For MgAg6Cl8 (Fm-3m), we want the biaxial strain in the (110) plane at which its strain normal to the plane equals −2.10 % within 0.20 %. Runs with PBEsol in Quantum ESPRESSO settle this. The settings available for the runs were -1.6, -0.8, +0.8 and +1.6 %, and no others.

Starting with −1.6 %, we get 2.43 %. The value so far is too high. Since a crystal that is stretched in a plane usually gets thinner across it, the next setting should lie on the side that corrects this, so we try +0.8 %, which gives −1.17 %. From the last two runs, a linear estimate gives about +1.42 %. We take the nearest available setting, +1.6 %, and obtain −2.22 %. Since the result now agrees with the target within the tolerance, no further runs are needed.